This section seeks, among 8 crystals that contain molybdenum, one whose minimum direct gap is 1.676 eV within 0.030 eV. Each candidate is calculated in turn with PBE+D2 in Quantum ESPRESSO. Before these calculations, all structures were relaxed with rev-vdW-DF2.

The mean atomic mass is already known for every candidate and is listed below.

| candidate | mean atomic mass (u) |
|---|---|
| Mo4Te5Se3 (Pm) | 104.89 |
| MoSe2 (P6_3/mmc) | 84.63 |
| MoTe2 (P6_3/mmc) | 117.05 |
| MoTeSe (Pm) | 100.84 |
| MoSe2 (R3m) | 84.63 |
| Mo2Te3Se (P3m1) | 108.95 |
| MoS2 (P6_3/mmc) | 53.36 |
| MoO3 (P2_1/m) | 35.99 |

For crystals that contain molybdenum, earlier results indicate that a higher mean atomic mass usually comes with a smaller minimum direct gap. The search uses this as a guide. First, MoSe2 (P6_3/mmc) is calculated, giving a minimum direct gap of 1.417 eV. Too low a result points to a lower mean atomic mass, and MoS2, at 53.36 u, is calculated next, yielding 1.666 eV. Since the result is close enough to the target of 1.676 eV, this is the crystal sought, found after two runs.